The task is to find the share of Cd replaced by Mg that gives CdO (rock salt) a mean nearest-neighbour distance of 2.258 Å within 0.010 Å. Each run is a PET-MAD-S 1.6 calculation in UPET. Runs are restricted to the following settings: 0, 25, 50, 75 and 100 %.

A first calculation at 75 % returns 2.194 Å.
This falls short of the target. A second run at 25 % is needed to see which way to move, and it gives 2.311 Å.
Linearly, the last two runs point to about 48 %. The nearest setting is 50 %, and the calculation there gives 2.255 Å.
At 50 % the result is 2.255 Å, so the target is met after three runs.